For Mg2SiH2O5 (Imm2), the volume per atom is to be brought to 11.61 Å³, within 0.02 Å³, by varying the biaxial strain in the (001) plane. Calculations with r2SCAN in VASP supply the values. Only the settings -1, 0, +1 and +2 % can be computed.

The first run, at +2 %, gives 11.73 Å³.

The value so far is too high. Since stretching a crystal usually gives it more volume, the next setting is +1 %. It gives 11.62 Å³. The search ends here, after two runs. The result is within the tolerance.